### Setting the volume per atom of Sc4AlIn3N8 (Cm) by share of In replaced by Ga

The aim is to find the share of In replaced by Ga at which Sc4AlIn3N8 (Cm) has a volume per atom of 11.49 Å³ within 0.06 Å³, using WC calculations in SIESTA 5.4.2. Runs are available only at 0, 33.3, 66.7 and 100 %.

The first run, at 33.3 %, gives 11.09 Å³.

The value falls short of the target. With a single point the direction is unknown, so the next run is at 0 %, giving 11.50 Å³.

The value falls inside the tolerance, and the search ends here.

Interpolation gives about 0.8 % as the setting for exactly 11.49 Å³.